## TiO2 (P6_3/mmc) and its lattice parameter c: a scan of share of Ti replaced by Ge

The aim is to find the share of Ti replaced by Ge at which the lattice parameter c of TiO2 (P6_3/mmc) reaches 9.4340 Å, to within 0.0300 Å. This is determined from calculations with LDA in CP2K. Calculations are available only at 0, 25, 50, 75 and 100 %.

Starting at 100 %, the result is 9.0218 Å.

With the first result too low at an end of the range, only one side of the settings was left to try. Setting 50 % came next and yielded 9.3006 Å.

The last two runs, joined by a straight line, reach the target at approximately 26 %. The next run is therefore at 25 %, which gives 9.4446 Å.

That is close enough to the target of 9.4340 Å, and the search stops after three runs.